Adjusting the biaxial strain in the (110) plane to set the density of W (bcc)

In this section, the biaxial strain in the (110) plane was sought at which the density of W (bcc) reached 19.1 g/cm³ to within 0.1 g/cm³. The runs were made with PBE in Quantum ESPRESSO 7.5. No settings other than -0.75, 0, +0.75 and +1.5 % could be used for the runs.

The value obtained in the first run, at 0 %, was 18.9 g/cm³. The value obtained so far was too low. Since stretching a crystal usually lowers its density, the next run used -0.75 %, which gave 19.1 g/cm³. The result was therefore close enough to the target of 19.1 g/cm³, and no further runs were made.